For VSi2B (R3m), the pressure is varied until the density equals 4.052 g/cm³ within 0.010 g/cm³. All runs use PBEsol in GPAW. Calculations are possible at 0, 2, 4 and 8 GPa and at no other setting.

The first run is made at 8 GPa. Result: 4.200 g/cm³. So far the result is too high. It is known that pressure raises the density. The next setting was therefore 2 GPa, which gave 4.052 g/cm³. This is close enough to the target. The search was completed in two runs.